This section searches 10 crystals that contain niobium for one with a density of states near the Fermi level of 0.33 states/eV per atom, to within 0.04 states/eV per atom. Candidates are calculated one at a time with SCAN in VASP. The crystal structures used here had been relaxed beforehand with r2SCAN.

For all candidates the mean atomic mass is available in advance, as shown below.

| candidate | structure | mean atomic mass (u) |
|---|---|---|
| NbSiC2 | P3m1 | 36.3 |
| NbW | Cmmm | 138.4 |
| TiNb2CN2 | P3m1 | 45.6 |
| BaSrNb2O6 | P4/mmm | 50.7 |
| Nb2Cr2CN | P4mm | 52.6 |
| Nb3Si | Pm-3n | 76.7 |
| Nb2AsC | P6_3/mmc | 68.2 |
| NbW2Mo | Pm | 139.1 |
| HfTiNb2N4 | Pmm2 | 58.5 |
| Nb3Pt | Pm-3n | 118.4 |

Earlier results for crystals that contain niobium indicate that a higher mean atomic mass mostly goes together with a higher density of states near the Fermi level. The choice of candidates was based on this.

For NbSiC2, the first candidate, the density of states near the Fermi level is 0.20 states/eV per atom. Since the result lies below the target, the next candidate should have a higher mean atomic mass. This is BaSrNb2O6, with 50.7 u, and its calculation gives 0.26 states/eV per atom. A linear estimate from the two most recent results places the target near a mean atomic mass of 67.5 u. Among the crystals left, Nb2AsC, with 68.2 u, is closest and yields 0.33 states/eV per atom. With this result the search is complete: this crystal is the one that was looked for, and it took three runs to find it.